# Target band gap across crystals that contain phosphorus

Target: a band gap of 1.41 eV, within 0.04 eV. Candidates: 10 crystals that contain phosphorus. Method: rMGGAC in VASP, one candidate per run. The crystal structures were relaxed beforehand with r2SCAN. The candidates and their known mean atomic masses:

| candidate | mean atomic mass (u) |
|---|---|
| GaAlP2 (I-42d) | 40 |
| GaInP2 (P-4m2) | 62 |
| In4SbAsP2 (I-42m) | 90 |
| CuPN2 (I-42d) | 31 |
| InP (P4_2/mnm) | 73 |
| AlIn2P3 (P3m1) | 58 |
| Al2CuPSe2 (I-4m2) | 51 |
| Ga4SbAsP2 (I-42m) | 67 |
| GaP (zinc blende) | 50 |
| NaSrP (half-Heusler) | 47 |

For crystals that contain phosphorus, earlier results show mean atomic mass and band gap mostly moving in opposite directions. A higher mean atomic mass therefore points to a smaller band gap.

Candidate one is NaSrP, at 2.39 eV. A higher mean atomic mass should lower the result, so In4SbAsP2 (90 u) follows and gives 1.15 eV. Below the target. Next is InP, whose mean atomic mass is lower at 73 u, giving 2.03 eV. The search closes here. From the results and the rule used to pick candidates, the wanted mean atomic mass lies between 73 u and 90 u, and none of the untried crystals has a value in that range. Closest so far: In4SbAsP2, with 1.15 eV.